The aim is to find which of 10 crystals of space group Cm that contain arsenic has a density of 5.30 g/cm³, within 0.07 g/cm³. The density is calculated with PET-OMat-S in UPET, one candidate at a time. Each candidate's mean atomic mass is known beforehand and appears in the following table.

| candidate | mean atomic mass (u) |
|---|---|
| AlGa2In2As2P3 | 63.88 |
| In2AsP | 83.88 |
| Al4As2PN | 37.84 |
| In4As2PN | 81.76 |
| Ga4As2PN | 59.21 |
| AlGaIn4As3P3 | 72.81 |
| Ga3In4Sb4As3 | 98.59 |
| Ga5As3P2 | 63.53 |
| Al2SbAs2P | 59.42 |
| Au4As5P | 119.35 |

In earlier results for crystals of space group Cm that contain arsenic, those with a higher mean atomic mass mostly had a higher density. The search relies on this trend when choosing candidates.

Starting with Al2SbAs2P, the search obtains a density of 3.81 g/cm³. Since the result is below the target, a crystal with a higher mean atomic mass is chosen next. This is In2AsP, whose mean atomic mass is 83.88 u, and its result is 4.97 g/cm³. A straight line through the last two results places the target at a mean atomic mass of about 90.84 u. Of the remaining candidates, Ga3In4Sb4As3 comes nearest, with 98.59 u, and it gives 5.34 g/cm³. That result is within the tolerance, so this is the crystal that was sought.